**Searching crystals that contain tungsten for a chosen density of states near the Fermi level**

Using PW91 in SIESTA, we calculate the density of states near the Fermi level of 12 crystals that contain tungsten one at a time until one reaches 1.016 states/eV per atom, within 0.020 states/eV per atom. The table lists the mean nearest-neighbour distance of every candidate, taken from earlier calculations.

| candidate | structure | mean nearest-neighbour distance (Å) |
|---|---|---|
| WP | WC type | 2.48 |
| Al5CoW2 | P4/mmm | 2.67 |
| TiRuWC | P6_3mc | 2.27 |
| MgW2 | cubic Laves | 2.85 |
| PtWMo2 | P4/mmm | 2.80 |
| NbW | CsCl type | 2.81 |
| IrWO4 | Cmmm | 1.99 |
| NbWO5 | I4mm | 1.88 |
| WO2F | P4/mmm | 1.94 |
| HfV2WN2 | P4mm | 2.12 |
| HfWMo2N2 | P4mm | 2.19 |
| Cr7W | P2/m | 2.46 |

The choice follows a trend seen in earlier results for crystals that contain tungsten. Those with a larger mean nearest-neighbour distance mostly have a higher density of states near the Fermi level.

The first candidate is IrWO4. It gives 0.291 states/eV per atom. We need a higher value, so we choose MgW2, with a larger mean nearest-neighbour distance of 2.85 Å. Its result is 1.025 states/eV per atom. With this crystal the search is complete after two runs, since it is the one we are looking for.